Calculations with optB88-vdW in CP2K 2026.2 are used to find the biaxial strain in the (001) plane that brings the mean nearest-neighbour distance of GaRu (CsCl type) to 2.6439 Å, within 0.0010 Å. Calculations can be done at -1.5, -0.75, 0, +0.75 and +1.5 % and at no other setting.

The first value, obtained at 0 %, is 2.6371 Å. It is known that stretching a crystal usually moves its atoms apart. With the current value too low, the search continues at +0.75 %, which yields 2.6435 Å. The result lies close enough to 2.6439 Å, so the search stops after two runs.